I ask which of 11 crystals of four elements has a minimum direct gap of 3.3 eV, within 0.1 eV, and calculate the minimum direct gap one candidate at a time with r2SCAN in GPAW.

For guidance, the table below gives the known mean atomic mass of each candidate.

```
candidate           mean atomic mass (u)
CdPbSeS (P6_3mc)                   107.7
Ge7Te3Se3S (Cm)                     82.9
NbCu3S2O2 (Cmm2)                    47.5
SnPb3Te2Se2 (C2/m)                 144.2
Li2CdSnS4 (Pmn2_1)                  46.7
BaSn2PbO6 (Pmm2)                    67.8
Ba2BiSbO6 (C2/m)                    70.1
SrHfAl2O6 (I-42m)                   41.6
LaLu2YO6 (Pm)                       67.4
Li2CdGeTe4 (I-42m)                  88.7
Ba3MgNb2O9 (P-3m1)                  51.1
```

For crystals of four elements, earlier results indicate that the minimum direct gap is mostly smaller where the mean atomic mass is higher. This guides my choice.

The first candidate is Ba3MgNb2O9, for which I obtain 3.5 eV. Too high. A crystal with a higher mean atomic mass comes next, namely LaLu2YO6 at 67.4 u, which gives 4.1 eV. LaLu2YO6 does not follow the rule of thumb, indicating that factors other than the mean atomic mass also count. Since the value is too high, the next candidate should have a higher mean atomic mass. I take Li2CdGeTe4 (88.7 u), which yields 1.2 eV. From a linear estimate based on the last two results, I expect the target near a mean atomic mass of 73.3 u. The nearest remaining candidate is Ba2BiSbO6, at 70.1 u, which yields 3.3 eV. This crystal matches the target of 3.3 eV within the tolerance, so it is the one I was looking for. The search took four runs.